The Young's modulus of crystals that contain antimony: locating a crystal with a wanted value

The question is which of 10 crystals that contain antimony has a Young's modulus of 92 GPa, within 1 GPa. It is answered by calculating the Young's modulus of the candidates one by one, with LDA in CP2K. For each candidate, the mean nearest-neighbour distance has been calculated before. The values are as follows.

| candidate | structure | mean nearest-neighbour distance (Å) |
|---|---|---|
| InSb | Cmcm | 2.96 |
| Ca2InSb | Amm2 | 3.05 |
| AlIn2Sb2P | I-4m2 | 2.60 |
| AlGa2In3Sb6 | P31m | 2.68 |
| GaIn3SbAs3 | Amm2 | 2.59 |
| CdCoSb2S2 | Pm | 2.40 |
| BiSb7 | R3m | 2.91 |
| ScSb3Te2Se4 | R3m | 2.83 |
| Ca2CdSb | Amm2 | 3.05 |
| AlBSbN | P-6m2 | 1.98 |

For crystals that contain antimony, the mean nearest-neighbour distance and the Young's modulus have mostly moved in opposite directions in earlier results: a larger mean nearest-neighbour distance went with a lower Young's modulus. The next candidate is chosen on this basis.

1. The first candidate is BiSb7, for which a Young's modulus of 67 GPa is obtained.
2. A smaller mean nearest-neighbour distance should bring the value up, so GaIn3SbAs3 is chosen, with 2.59 Å. Its result is 71 GPa.
3. The value is too low. The next candidate is therefore AlBSbN, whose mean nearest-neighbour distance of 1.98 Å is smaller, and 92 GPa is found for it.

With this crystal the target is reached, so no further candidates need to be calculated.